To find the biaxial strain in its plane giving MgSnO2 (single layer) an electron affinity of 2.635 eV (tolerance 0.010 eV), a series of HSE06@PBE calculations was run in GPAW 26.7.0. Structures were taken from a prior relaxation with r2SCAN. Calculations are available only at the following settings: -2, -1, 0, +1 and +2 %.

The search starts at 0 %, with a result of 2.743 eV. The value lies above the target. To fix the direction, a further run at -1 % is made. It gives 2.802 eV.

A straight line through the last two runs reaches the target at about +1.8 %. The nearest available setting is +2 %, which gives 2.640 eV. This meets the target: at +2 % the value is 2.640 eV, after three runs in total.